I searched 8 crystals of three elements for a maximum atomic spin moment of 1.966 μB, with a tolerance of 0.050 μB, calculating one candidate at a time with RPBE in the unnamed code.

The table below lists the mean nearest-neighbour distance of every candidate, as known from earlier calculations.

```
candidate,mean nearest-neighbour distance (Å)
Ni2AgIr3 (P3m1),2.6114
TiAlCo2 (P4/mmm),2.5498
NiAg2Ru (P4/mmm),2.7401
CrCo2Si (Heusler),2.4576
FeCo2Si (Heusler),2.4567
Ni2CuIr3 (P3m1),2.6086
VCo2Si (Heusler),2.4740
NiPt2Ru (P4/mmm),2.6638
```

For crystals of three elements, earlier results show that those with a larger mean nearest-neighbour distance mostly have a smaller maximum atomic spin moment, so I used that to guide the choice.

1. First I calculated FeCo2Si and got 2.865 μB.
2. Since the value is too high, the next choice is TiAlCo2, whose mean nearest-neighbour distance is larger at 2.5498 Å. The result is 0.668 μB.
3. A linear estimate from the last two results gives a mean nearest-neighbour distance of roughly 2.4948 Å, so I went with VCo2Si (2.4740 Å), the closest left, and got 1.102 μB.
4. That is too low. The next candidate has a smaller mean nearest-neighbour distance. It is CrCo2Si, at 2.4576 Å, and it gives 1.978 μB.

So this crystal is the answer, after four runs.